For CdSe (wurtzite), which share of Cd replaced by Be gives a maximum gap near the Fermi level of 1.668 eV within 0.010 eV? Calculations with HSE12s in VASP 6.6.1 answer this. The crystal structures were relaxed beforehand with HSE06. Results can be obtained only for 0, 5.56, 12.5 and 25 %.

First run, at 25 %: 1.928 eV. The first run used a setting at the end of the range. Its result was too high. Only settings on one side remain. The next run uses 5.56 %. It gives 1.784 eV.

Moving the right way, but not yet there. Next run: 0 %. It gives 1.673 eV. The result is close enough to 1.668 eV. The search ends here, after three runs.